# The biaxial strain in the (001) plane needed for a chosen volume per atom in Ge2SiN4 (Imma)

The question is at which biaxial strain in the (001) plane the volume per atom of Ge2SiN4 (Imma) reaches 9.422 Å³, within 0.020 Å³. We answer it with PBE calculations in VASP 6.6.1. The settings we can actually compute are -3, -2, -1 and 0 %, and no others.

The first calculation is at 0 %, and it gives 9.610 Å³.

We are too high at the moment. We know that stretching a crystal usually gives it more volume. That points to -1 %, which gives 9.494 Å³.

Fit a straight line to the last two results and the target lands at roughly -1.6 %. At -2 %, the nearest setting, we get 9.379 Å³.

-2 % and -1 % are neighbouring settings, and the target of 9.422 Å³ lies between their results. Neither result is within the tolerance, though. The closer one is -2 %, at 9.379 Å³. A straight line between the two results reaches 9.422 Å³ at about -1.6 %.

All the runs so far appear below, from first to last.

```
strain (%)  volume per atom (Å³)
0                          9.610
-1                         9.494
-2                         9.379
```